Using PBEsol in VASP 6.6.1, I look for the share of Se replaced by S at which GeSe2 (I-42d) reaches a volume per atom of 25.692 Å³, within 0.200 Å³. I can run calculations only at the following settings: 0, 25, 50, 75 and 100 %.

My first run is at 25 %. It gives 26.012 Å³.

That is too high, and one run does not show which way to go, so I try 75 %. It gives 24.289 Å³.

Runs at 25 % and 75 % enclose the target, so I go to 50 %. It gives 25.140 Å³.

I found no setting that works. The target of 25.692 Å³ lies between the results for 25 % and 50 %, which are neighbours in the list, yet both miss the tolerance. Closest: 25 %, with 26.012 Å³. Linear interpolation puts the target near 34 %.